Calculations with MS2 in VASP are used to find, among 13 crystals of space group I-4m2, a crystal whose minimum direct gap equals 1.713 eV to within 0.100 eV. Only one candidate is calculated at a time. All calculations were performed on structures previously relaxed with PBEsol. The following table gives the known mean atomic mass of each candidate.

| candidate | mean atomic mass (u) |
|---|---|
| KLiZnS2 | 35 |
| BaCu4PbO4 | 66 |
| Al5As4P | 47 |
| BaCaCu4O4 | 50 |
| AlIn2Sb3 | 104 |
| HfSi2SnO8 | 40 |
| BaSrCu4O4 | 54 |
| HfSi2GeO8 | 36 |
| Mg4SbNCl2 | 38 |
| Mg4SbI2N | 61 |
| ZrHfSi2O8 | 38 |
| ZnCd2SeS2 | 72 |
| HfTiSi2O8 | 34 |

Earlier results for crystals of space group I-4m2 show that those with a higher mean atomic mass mostly have a smaller minimum direct gap. This was used to guide the choice of candidates. The calculation for Al5As4P, chosen as the first candidate, gives 1.913 eV. As the value exceeds the target, a candidate with a higher mean atomic mass is chosen, namely BaSrCu4O4 (54 u), which yields 1.712 eV. This is within the tolerance of the target, 1.713 eV, and this crystal is therefore identified as the one sought. The search ended after two runs.